The search covers 14 sheets that contain bismuth, looking for an electron affinity of 4.571 eV within 0.030 eV. I calculated the electron affinity for one candidate at a time, with HSE06@PBE in GPAW. For the crystal structures, a relaxation with another method, r2SCAN, was done first. From earlier calculations, the band gap of each candidate is already known:

| candidate | band gap (eV) |
|---|---|
| Bi2Sb2Te3Se3 | 0.778 |
| BiClO | 3.741 |
| BiOF | 5.176 |
| GeBiSbTe4 | 1.207 |
| Bi2Sb2Te4SeS | 1.174 |
| BiSbS3 | 1.424 |
| Bi2Sb2TeSe5 | 1.074 |
| GeBiSbS4 | 1.060 |
| BiSb3Te3Se3 | 0.925 |
| GeBiSbSe4 | 1.042 |
| BiCl3 | 4.291 |
| BiBr3 | 3.780 |
| BiSbSe3 | 1.119 |
| BiBrO | 3.349 |

The choice is guided by earlier results for sheets that contain bismuth: in those, a larger band gap mostly came with a smaller electron affinity. For the first run I took BiCl3, and the result is 4.082 eV. Since the value falls short, the next candidate is BiBrO, whose band gap of 3.349 eV is smaller. The result is 4.582 eV. This crystal is the answer, since its result is within the tolerance of the target.